Searching crystals that contain selenium for a wanted minimum direct gap

Among 11 crystals that contain selenium, which one reaches a minimum direct gap of 1.902 eV, to within 0.100 eV? Candidates are calculated one by one with HSE06@PBE in GPAW. Before these calculations, all structures were relaxed with PBEsol.

Here is the mean atomic mass of each candidate, known beforehand.

| candidate | structure | mean atomic mass (u) |
|---|---|---|
| GeSnSeS | R3m | 75.6 |
| Mg8SeS7 | P3m1 | 31.1 |
| Zn4TeSeS2 | P-4m2 | 66.5 |
| Pb2TeSe5 | C2/c | 117.1 |
| Cd3SeS2 | I-4m2 | 80.1 |
| Na2Se | antifluorite | 41.7 |
| Pb5TeSe4 | C2/m | 147.9 |
| CaZnSeS | R3m | 54.1 |
| Mg2ZnHgSe4 | Cm | 78.8 |
| Cs2SeI3Br3 | R3m | 107.2 |
| MgZn2SeS2 | I-4m2 | 49.7 |

Among crystals that contain selenium, the mean atomic mass and the minimum direct gap have mostly moved in opposite directions in earlier results: where the mean atomic mass is higher, the minimum direct gap is usually smaller. The search uses this as a guide. Na2Se is calculated first and gives 2.961 eV. Too high, so I pick Mg2ZnHgSe4, whose mean atomic mass is higher at 78.8 u. Its result is 1.917 eV. This is the crystal that was looked for, so the search ends here.